For CoNi6PtSi8 (Pm) we search for the pressure that gives a mean nearest-neighbour distance of 2.281 Å within 0.002 Å. Each run is a PET-OMat-S calculation in UPET 0.3.1. The setup allows runs at 0, 2.5, 5 and 10 GPa and at nothing in between.

We start at 0 GPa and get 2.298 Å. The value so far is too high. Since pressure usually brings the atoms closer together, the next setting to try is 2.5 GPa, which gives 2.289 Å. Fitting a straight line to the last two runs gives an estimate of about 4.7 GPa. We take 5 GPa, as close as we can get, and obtain 2.280 Å. This is within the tolerance, and the search is complete after three runs.